This search seeks the pressure for which Pb2SeS (R-3m) has a minimum optical phonon frequency of 62.3 cm⁻¹, with a tolerance of 1.0 cm⁻¹. Each run is an LDA calculation performed in CP2K. Calculations are available only at the following settings: 0, 0.5, 1 and 2 GPa.

A first calculation is made at 0 GPa and returns 33.2 cm⁻¹.
The first run lay at the limit of the available settings, and its value is too low. Of the settings left, 0.5 GPa is taken next. The result is 42.1 cm⁻¹.
Drawing a straight line through the two most recent points, one expects the target at roughly 1.63 GPa. The run at 2 GPa, the nearest available setting, gives 62.4 cm⁻¹.
The target of 62.3 cm⁻¹ is thereby met within the tolerance, and the search stops here.

For reference, all runs discussed so far are collected below, in chronological order.

| pressure (GPa) | min. optical phonon at Γ (cm⁻¹) |
|---|---|
| 0 | 33.2 |
| 0.5 | 42.1 |
| 2 | 62.4 |